# A target formation energy among crystals that contain bismuth

Using r2SCAN in VASP, we go through 9 crystals that contain bismuth one at a time, looking for a formation energy of -1.18 eV/atom within 0.05 eV/atom. The table lists the mean nearest-neighbour distance of each candidate, as known from earlier calculations.

| candidate | structure | mean nearest-neighbour distance (Å) |
|---|---|---|
| BiSbO4 | P-4m2 | 2.16 |
| Bi2Sb2Te3Se3 | Pm | 2.77 |
| In2BiN | P4/nmm | 2.48 |
| Ga4BiAs3 | Pmm2 | 2.49 |
| BiFeO3 | cubic perovskite | 2.10 |
| HfCoBi | half-Heusler | 2.66 |
| ZnBi2O6 | Pmn2_1 | 2.08 |
| GaBiO3 | Cm | 1.96 |
| Cd4Bi6ICl | C2 | 2.83 |

Earlier results for crystals that contain bismuth show that those with a larger mean nearest-neighbour distance mostly have a higher formation energy. We use this to guide the choice.

We begin with BiFeO3, which gives -1.24 eV/atom. Too low, so we move to a larger mean nearest-neighbour distance and try BiSbO4 (2.16 Å), which gives -1.20 eV/atom. Close enough to -1.18 eV/atom. This crystal is the one we were after.